Setting the volume per atom of In5S5Cl (P2_1/m) through the biaxial strain in the (001) plane

Runs with PBE in VASP are to find the biaxial strain in the (001) plane at which the volume per atom of In5S5Cl (P2_1/m) is 25.487 Å³, within 0.020 Å³. Settings other than 0, +0.75, +1.5 and +2.25 % cannot be run.

At 0 % the result is 25.184 Å³. Because stretching a crystal usually gives it more volume and the current value is too low, +0.75 % is tried next. It gives 25.345 Å³. A straight line through the last two runs reaches the target near +1.41 %. The nearest available setting is +1.5 %, which gives 25.494 Å³. The target of 25.487 Å³ is met within tolerance, so the search stops here.